# Target maximum zone-centre phonon frequency without LO shift within crystals of three elements

The target is a maximum zone-centre phonon frequency without LO shift of 570.6 cm⁻¹, within 20.0 cm⁻¹. The candidates are 16 crystals of three elements. One candidate at a time is calculated with PBE in VASP 6.6.1.

The volume per atom of every candidate is known from earlier calculations. It is listed below.

<table>
<tr><th>candidate</th><th>structure</th><th>volume per atom (Å³)</th></tr>
<tr><td>WSnO5</td><td>I4mm</td><td>19.119</td></tr>
<tr><td>HfPtSn</td><td>half-Heusler</td><td>21.611</td></tr>
<tr><td>ZrGeN2</td><td>R-3m</td><td>13.106</td></tr>
<tr><td>In2HgSe4</td><td>I-4</td><td>30.545</td></tr>
<tr><td>NaBiTe2</td><td>P4/mmm</td><td>32.401</td></tr>
<tr><td>KNaO</td><td>half-Heusler</td><td>19.009</td></tr>
<tr><td>Rb2Sn2O3</td><td>R-3m</td><td>24.613</td></tr>
<tr><td>InAgSe2</td><td>I-42d</td><td>28.970</td></tr>
<tr><td>RbAuSe</td><td>Cmcm</td><td>35.563</td></tr>
<tr><td>GaCuS2</td><td>I-42d</td><td>19.187</td></tr>
<tr><td>CdRh2O4</td><td>spinel</td><td>12.554</td></tr>
<tr><td>NbAlC2</td><td>R-3m</td><td>10.544</td></tr>
<tr><td>Al4P3N</td><td>P-43m</td><td>17.708</td></tr>
<tr><td>Ni2ReSn</td><td>Heusler</td><td>14.191</td></tr>
<tr><td>LaCu2Si2</td><td>I4/mmm</td><td>17.245</td></tr>
<tr><td>LiGaAg2</td><td>Heusler</td><td>16.208</td></tr>
</table>

This search draws on earlier results for crystals of three elements. In those, the maximum zone-centre phonon frequency without LO shift was mostly lower when the volume per atom was larger. The next candidate is chosen accordingly.

For HfPtSn, the first candidate, the maximum zone-centre phonon frequency without LO shift is 165.7 cm⁻¹. A result that is too low calls for a smaller volume per atom. The candidate CdRh2O4 has 12.554 Å³. It yields 583.9 cm⁻¹. With this result the search is complete after two runs. This crystal is the answer.